# Finding the shear strain between [110] and [001] that gives ZrNbN2 (P4/mmm) a wanted maximum zone-centre phonon frequency without LO shift

At which shear strain between [110] and [001] does the maximum zone-centre phonon frequency without LO shift of ZrNbN2 (P4/mmm) reach 499.95 cm⁻¹, within 0.20 cm⁻¹? We answer this with optB88-vdW calculations in CP2K. Only the settings 0, +1.12, +2.25 and +3.38 % are available for runs.

The search begins at 0 %, which gives 488.65 cm⁻¹. The first result, taken at an end of the range, was too low. That leaves settings on one side only, so we go on with +2.25 %, which yields 500.34 cm⁻¹. Now the target is enclosed by the runs at 0 % and +2.25 %. Between them we pick +1.12 %, which gives 499.90 cm⁻¹. That is close enough to 499.95 cm⁻¹, so we stop.